One by one, 8 crystals of space group I4/mmm that contain chlorine are calculated with PBEsol in GPAW, with the goal of finding a formation energy of -1.6640 eV/atom within 0.0100 eV/atom.

We start from the mean atomic mass of the candidates, which is known and listed here.

```
candidate,mean atomic mass (u)
Sr2TiN2Cl2,46
Cs2SiCl2F4,49
Cs4Li2GaInCl12,58
Li3ICl2,36
Cs2AlInBr4Cl2,80
Cs2CuCl4,67
Cs2Pb2Br5Cl,112
CsAuCl3,87
```

For crystals of space group I4/mmm that contain chlorine, earlier results indicate that the formation energy is mostly higher where the mean atomic mass is higher. This relation helps in choosing which candidate to try.

The search starts with Cs2Pb2Br5Cl, whose formation energy is found to be -1.4359 eV/atom. Being above the target, this result leads us to CsAuCl3, which has a lower mean atomic mass of 87 u. The calculation returns -1.1081 eV/atom. The result for CsAuCl3 moved away from the target, against the rule of thumb, so the mean atomic mass is evidently not all that matters. The search continues. Since the value is too high, we move to a crystal with a lower mean atomic mass, namely Cs4Li2GaInCl12 at 58 u. Its result is -1.6599 eV/atom. Since this result falls within the tolerance, this is the crystal that was sought, found after three runs.